Search for a target density of states near the Fermi level in a set of crystals that contain tin

Which of 10 crystals that contain tin has a density of states near the Fermi level of 0.44 states/eV per atom, within 0.01 states/eV per atom? The density of states near the Fermi level is calculated for one candidate at a time with TM in VASP 6.6.1.

For all candidates, the mean atomic mass is available in advance, as follows.

```
candidate,mean atomic mass (u)
AuSn (NiAs type),158
MnSn2 (P4/mmm),97
AuSn4 (I4_1/a),134
InNiSn (half-Heusler),97
Mo3Sn (Pm-3n),102
Fe2CoSn (F-43m),72
PtSn (NiAs type),157
AgPd2Sn (P4/mmm),110
Fe2PtSn (F-43m),106
NiCuAu2Sn2 (Immm),126
```

Previous calculations on crystals that contain tin show that a lower density of states near the Fermi level is mostly found together with a higher mean atomic mass. The next candidate is chosen with this in mind.

For the first candidate, MnSn2, the density of states near the Fermi level comes out as 0.62 states/eV per atom. Since the value exceeds the target, the next candidate has a higher mean atomic mass. This is NiCuAu2Sn2 (126 u), which yields 0.42 states/eV per atom. The value lies below the target. Moving to a lower mean atomic mass, the next choice is AgPd2Sn (mean atomic mass: 110 u), with the result 0.55 states/eV per atom. For the target of 0.44 states/eV per atom, the mean atomic mass should lie between 110 u and 126 u, according to the results obtained and the rule applied throughout the search. No untried candidate falls within that window, and the search therefore ends here without a result. The closest value, 0.42 states/eV per atom, was found for NiCuAu2Sn2.